This workflow searches 11 crystals of space group Cmmm for a formation energy of -1.5229 eV/atom, accepting results within 0.0600 eV/atom. Each candidate is calculated in turn with PBEsol in GPAW 26.7.0.

The candidates, with their known values of mean atomic mass, are as follows.

| candidate | mean atomic mass (u) |
|---|---|
| HfW3Si8 | 80 |
| Fe2NiW2 | 108 |
| Cs2Ge2BrCl5 | 67 |
| Al4CoNiIr2 | 76 |
| VCdO3 | 42 |
| Ni3Pt | 93 |
| GaCuF4 | 35 |
| BiPO4 | 51 |
| Nb2Te5 | 118 |
| Al2CuRu | 55 |
| Zr2InCuAu | 112 |

Earlier results for crystals of space group Cmmm show that those with a higher mean atomic mass mostly have a higher formation energy, and this guides the choice of the next candidate.

1. The calculation for Ni3Pt, the first candidate, yields a formation energy of -0.0282 eV/atom.
2. The result lies above the target. We therefore move to a lower mean atomic mass and try GaCuF4 (35 u), which gives -1.9606 eV/atom.
3. Drawing a straight line through the two most recent results points to a mean atomic mass near 48 u. We therefore try BiPO4 (51 u) and obtain -1.3447 eV/atom.
4. Linear estimate for the mean atomic mass at the target: about 46 u. Nearest remaining candidate: VCdO3, at 42 u, giving -1.5325 eV/atom.

That matches the target within the tolerance, and the search stops.